For TiC (rock salt) we are looking for the share of C replaced by N that gives a volume per atom of 9.91 Å³, with a tolerance of 0.03 Å³. The calculations use PBEsol in Quantum ESPRESSO. The settings we can run are 0, 25, 50, 75 and 100 %, and those are the only ones available to us.

At 75 %, our first calculation comes out at 9.43 Å³. The result is too low, and we need a second point to know which way to move. At 100 % we get 9.29 Å³. Since the last step went the wrong way, we try 50 % on the opposite side and get 9.57 Å³. The direction was right, the step was too small. So we continue to 0 % and get 9.89 Å³. That is within the tolerance of the target, so the search ends here.